The question here is which biaxial strain in the (10-10) plane gives SiC (P3m1) a volume per atom of 10.291 Å³, within 0.050 Å³, and we settled it with PBE calculations in GPAW 26.7.0. Calculations are available only at -3, -1.5, 0, +1.5 and +3 %, so the answer is limited to these settings.

The first run, at +1.5 %, gives 10.816 Å³. Given that stretching a crystal usually gives it more volume, a value that is too high points toward 0 %, and the run there gave 10.548 Å³. The last two runs, joined by a straight line, suggest roughly −1.4 %, and the nearest setting we could use, −1.5 %, yields 10.288 Å³. That is close enough to the target, 10.291 Å³, and the search stops here after three runs.